## Screening crystals that contain chlorine for a target Young's modulus

Which of 12 crystals that contain chlorine reaches a Young's modulus of 35.63 GPa, within 1.00 GPa? Candidates are calculated one after another with LDA in the unnamed code. Earlier calculations give the volume per atom for each candidate:

```
candidate	structure	volume per atom (Å³)
CsPbBr2Cl	P4/mmm	36.99
Ag2BrCl	R-3m	20.46
Ba4I5Cl3	Pm	34.71
Na2BrCl	R-3m	22.28
Ba4ICl7	Pm	28.21
CsPbBrCl2	P4/mmm	35.39
BaBiClO2	Cmcm	20.42
PbBiClO2	Cmcm	18.39
SrBiClO2	Cmcm	18.63
Ba4I7Cl	Pm	36.94
Cu2BrCl	R-3m	16.20
Pb4ICl7	Pm	25.36
```

Earlier results for crystals that contain chlorine mostly pair a larger volume per atom with a lower Young's modulus. The next candidate is chosen on that basis. Na2BrCl is calculated first and gives 40.22 GPa. The result is above target. Next is Pb4ICl7, with a larger volume per atom of 25.36 Å³, giving 35.72 GPa. The target is met within the tolerance, and this crystal ends the search.